## Search over biaxial strain in the (0001) plane for a wanted volume per atom of SiC (P6_3mc)

Here the biaxial strain in the (0001) plane is varied until the calculated volume per atom of SiC (P6_3mc) lies within 0.03 Å³ of 10.69 Å³. All runs use PBE in Quantum ESPRESSO 7.5. No runs can be made between the listed settings, which are 0, +1.2, +2.4 and +3.6 %.

A first calculation at +3.6 % yields 11.18 Å³. The latest result is too high. The next setting is taken from the side indicated by the fact that stretching a crystal usually gives it more volume, so the search proceeds to +2.4 %, where the value is 10.95 Å³. The linear estimate from the last two runs is about +1.0 %. Taking the nearest available setting, +1.2 %, the calculation gives 10.71 Å³. The value is close enough to the target, and the workflow ends the search at this point.